A search among crystals of four elements for a given band gap

The search looks among 9 crystals of four elements for one with a band gap of 1.02 eV ± 0.20 eV. Candidates are calculated one by one with evGW0@r2SCAN in VASP. Crystal structures were taken from earlier r2SCAN relaxations.

The mean atomic mass of each candidate, known beforehand, is listed here.

| candidate | mean atomic mass (u) |
|---|---|
| K2TaNbO6 (P4/mmm) | 44.80 |
| MgZnW2N4 (Imm2) | 64.17 |
| CuAgBi2O4 (P-6m2) | 81.67 |
| Ba2TiSnO6 (Fm-3m) | 53.72 |
| InCuSi2O6 (R3) | 33.05 |
| Ba2HfTiO6 (P4/mmm) | 59.70 |
| CaMgC2O6 (R-3) | 18.44 |
| Zn2Si2As3P (C2) | 55.33 |
| AlGa4In3N8 (Pm) | 47.65 |

Among crystals of four elements, a higher mean atomic mass has mostly gone with a smaller band gap in earlier results, and the search uses this as a guide. The first candidate is Ba2TiSnO6, with a band gap of 5.23 eV. To bring the value down, CuAgBi2O4 is chosen for its higher mean atomic mass of 81.67 u. It yields 1.12 eV. This crystal fits the requirement within the tolerance, which completes the search after two runs.